At which pressure does the density of LaBO3 (Pnma) reach 5.536 g/cm³, within 0.010 g/cm³? This is answered with PBEsol calculations in the unnamed plane-wave code. The accessible settings are limited to 0, 1.5, 3 and 6 GPa, and no intermediate values can be run.

A first run at 6 GPa yields 5.705 g/cm³. At this stage the value is too high. Given that pressure raises the density, 3 GPa is the setting to try next, and it gives 5.566 g/cm³. A run further on, at 1.5 GPa, follows because the last step went the right way but stopped short. It gives 5.494 g/cm³. The search ends without a match. Settings 1.5 GPa and 3 GPa are neighbours, and their results bracket the target of 5.536 g/cm³, yet both fall outside the tolerance. Of the two, 3 GPa comes closest at 5.566 g/cm³. Linear interpolation places the target at about 2.4 GPa.

Below, each run described above appears in the sequence in which it was performed.

| pressure (GPa) | density (g/cm³) |
|---|---|
| 6 | 5.705 |
| 3 | 5.566 |
| 1.5 | 5.494 |